Target: an effective hole mass of 0.951 mₑ, within 0.060 mₑ, among 10 crystals of three elements. Candidates are calculated sequentially with PBE+D3(BJ) in VASP 6.6.1.

Values of band gap from earlier calculations are available for all candidates:

| candidate | band gap (eV) |
|---|---|
| MgHgBr4 (P-4m2) | 2.0 |
| Hf3SeS5 (Cm) | 0.7 |
| W4SeS7 (Pm) | 0.9 |
| NbBiC2 (R3m) | 0.3 |
| BeBrCl (Pbam) | 5.7 |
| W2TeS3 (Pmc2_1) | 0.8 |
| Mo2Se3S (P2_1/m) | 0.7 |
| Si3As2O9 (P6_3/m) | 4.8 |
| Sb8Se3S9 (Pm) | 1.0 |
| TiPBr (P3m1) | 1.1 |

Among crystals of three elements, a larger band gap has mostly gone with a larger effective hole mass in earlier results. The search uses this to decide which candidate to try. We begin with W4SeS7, which gives 0.657 mₑ. Since the value is too low, MgHgBr4 is tried next because of its larger band gap of 2.0 eV. Its result is 1.139 mₑ. The last two results, joined by a straight line, indicate a band gap of around 1.6 eV. The closest candidate still available is TiPBr (1.1 eV). Its result is 1.214 mₑ. This goes against expectation: TiPBr brings the value further from the target, so factors other than the band gap play a part. The search proceeds. Since the value is too high, Sb8Se3S9 is tried next because of its smaller band gap of 1.0 eV. Its result is 0.910 mₑ. This is the crystal the search was looking for, so it ends here.